## Matching a required maximum atomic spin moment within a set of crystals that contain nickel

The search is for a crystal among 13 crystals that contain nickel whose maximum atomic spin moment is 2.902 μB within 0.090 μB. Calculations with PBEsol in FLEUR MaX-R8.1 are done for one candidate at a time. Geometries were taken from a previous relaxation with PBE.

From earlier calculations, density of states near the Fermi level is available for every candidate and is given in the table below.

| candidate | DOS within 0.2 eV of the Fermi level (states/eV per atom) |
|---|---|
| Ni3Pd2 (R-3m) | 1.711 |
| FeCo2Ni4Pt (P4mm) | 0.996 |
| AlCo2Ni (Pmmm) | 1.296 |
| FeCoNiPt (Pmmm) | 0.758 |
| MnFeNi5Pt (Pmmm) | 0.723 |
| Fe5NiPt2 (Cmmm) | 0.908 |
| Co2NiRh (Pmm2) | 1.036 |
| Mn2ZnNi (P4/mmm) | 0.725 |
| MnNi2Sn (Heusler) | 0.654 |
| Co2NiRu (P-6m2) | 1.371 |
| MnAl4CoNi4 (P4mm) | 0.501 |
| FeCoNiPt (P4mm) | 0.924 |
| MnCoNiGe (F-43m) | 0.940 |

Among crystals that contain nickel, maximum atomic spin moment mostly falls as density of states near the Fermi level rises according to earlier results. This trend was used to pick the next candidate. MnFeNi5Pt was calculated first and gives 3.372 μB. The value is too high. A candidate with a higher density of states near the Fermi level, Fe5NiPt2 at 0.908 states/eV per atom, was calculated next and yields 2.785 μB. This is too low, so a crystal with a lower density of states near the Fermi level is taken next: FeCoNiPt (Pmmm), with a density of states near the Fermi level of 0.758 states/eV per atom. It gives 2.949 μB. With the target of 2.902 μB matched within tolerance, the search ends at this crystal after three runs.